## Finding the biaxial strain in the (111) plane at which ZnTe (zinc blende) reaches a given density

We want to find the biaxial strain in the (111) plane that brings the density of ZnTe (zinc blende) to 5.51 g/cm³, with a tolerance of 0.01 g/cm³, using PBE calculations in VASP 6.6.1. Only the settings -1, 0, +1 and +2 % are open to calculation, so the search proceeds over this list alone.

A first calculation at 0 % yields 5.43 g/cm³.

So far the value is too low. Since stretching a crystal usually lowers its density, the next setting should lie on the side that corrects this, and we therefore try −1 %, which gives 5.51 g/cm³.

The result lies within the tolerance, and the search for 5.51 g/cm³ is complete after two runs.